At which strain along [1-100] under uniaxial stress does BN (P6_3/mmc) have a minimum direct gap of 4.12 eV? We accept a deviation of 0.01 eV. The calculations use r2SCAN in VASP. Structure relaxation was a separate step. It used another method, rev-vdW-DF2. The available settings are -1.6, -0.8, 0, +0.8 and +1.6 %. No other values can be used.

The search starts at 0 %, with a result of 4.15 eV.

The value is too high. We do not yet know the direction. A second run at -1.6 % gives 4.20 eV.

A straight line through the last two points crosses the target near +0.96 %. The closest setting we can run is +0.8 %. It gives 4.13 eV.

We are close enough to 4.12 eV now, so we stop. In total we made three runs.